Which of these 12 crystals that contain indium reaches a band gap of 0.743 eV, to within 0.030 eV? To find out, we run LDA calculations in Elk, one crystal after another. Before these calculations, the crystal structures had been relaxed with PBE+D3(BJ).

To guide the choice, here is the known mean atomic mass of each candidate.

| candidate | structure | mean atomic mass (u) |
|---|---|---|
| InBi | P4/nmm | 161.90 |
| VInP2Br2 | P-6m2 | 64.59 |
| Ga3InSeS3 | P3m1 | 62.39 |
| GaInSe2 | P-6m2 | 85.62 |
| InS | C2/m | 73.44 |
| GaInS2 | P-3m1 | 62.17 |
| GaInS2 | P-6m2 | 62.17 |
| In2Se3 | R-3m | 93.31 |
| InTeCl | P6_3mc | 92.62 |
| InSe | zinc blende | 96.90 |
| InSe | P6_3/mmc | 96.90 |
| TaInSe2S2 | Pm | 86.31 |

Earlier results for crystals that contain indium show that those with a higher mean atomic mass mostly have a smaller band gap. This guides which candidate to try next.

To begin, we calculate InSe (P6_3/mmc) and obtain 0.157 eV. Since we fell short, the next choice is GaInS2 (P-6m2), with a lower mean atomic mass of 62.17 u. Its result is 0.770 eV. That matches 0.743 eV within the tolerance, so this crystal is the one, found after two runs.